# Finding the biaxial strain in the (100) plane that gives Al2Ru (Fddd) a target maximum zone-centre phonon frequency without LO shift

We run VASP with r2SCAN at several values of the biaxial strain in the (100) plane until the maximum zone-centre phonon frequency without LO shift of Al2Ru (Fddd) lies within 0.90 cm⁻¹ of 472.87 cm⁻¹. The setup permits runs at -1, -0.5, 0, +0.5 and +1 %. No intermediate or further settings enter the calculation.

At 0 %, the first calculation yields 477.13 cm⁻¹. Too high. A single run gives no direction, so we add a run at −0.5 %, which yields 481.76 cm⁻¹. A linear estimate from the last two runs places the target near +0.46 %. We run at +0.5 %, the closest setting available, and obtain 472.63 cm⁻¹. The result meets the target of 472.87 cm⁻¹ within the tolerance, so the search stops here.